We search 10 crystals of space group Pmm2 for a shear modulus of 63.39 GPa, allowing a deviation of 3.00 GPa. The calculations, one candidate at a time, use PET-OMat-S in UPET 0.3.1. Earlier calculations already give the volume per atom for each candidate, as listed in the following table.

| candidate | volume per atom (Å³) |
|---|---|
| Cr2TlBiO6 | 13.585 |
| Al4SbPN2 | 16.486 |
| CoCu2Pt2Rh | 13.510 |
| Fe2Co2Ni3Pd | 11.610 |
| NbV5CoRh | 13.789 |
| TaNbAl4Co6 | 12.816 |
| Nb2NiPt | 15.630 |
| NiPtW2 | 14.601 |
| InTlAsP | 29.179 |
| In4Sb2AsP | 32.115 |

The choice of candidates is guided by earlier results for crystals of space group Pmm2, in which a larger volume per atom mostly comes with a lower shear modulus.

We begin the search with TaNbAl4Co6, obtaining a shear modulus of 73.38 GPa. Too high. A crystal with a larger volume per atom should bring us closer, so we try Nb2NiPt with 15.630 Å³, which gives 66.44 GPa. From the last two results, a linear estimate gives a volume per atom of roughly 16.867 Å³. Among the candidates left, Al4SbPN2 is nearest with 16.486 Å³. The result is 38.05 GPa. We were looking for a crystal that meets the target of 63.39 GPa, and three runs have not produced one. Following the rule that guided the search and taking the results so far into account, such a crystal would need a volume per atom somewhere between 15.630 Å³ and 16.486 Å³. None of the candidates still untried lies in that range, so the search closes here, with the 66.44 GPa of Nb2NiPt as the closest result.